## Minimum direct gap of GeO2 (rutile) as a function of strain along [110] under uniaxial stress

Question: at which strain along [110] under uniaxial stress does the minimum direct gap of GeO2 (rutile) reach 1.674 eV, within 0.010 eV? Answered by calculations with PBEsol in the unnamed plane-wave code. Runs can be made only at -2, -1, 0, +1 and +2 %.

First result, at +1 %, is 1.515 eV. Since the value is too low and one run cannot show the direction, the next run is at −1 %. It gives 1.621 eV. Estimate (straight line, last two runs): −2.0 %. Available setting closest to it: −2 %, with 1.678 eV. That meets the target of 1.674 eV within the tolerance, so no further run is needed.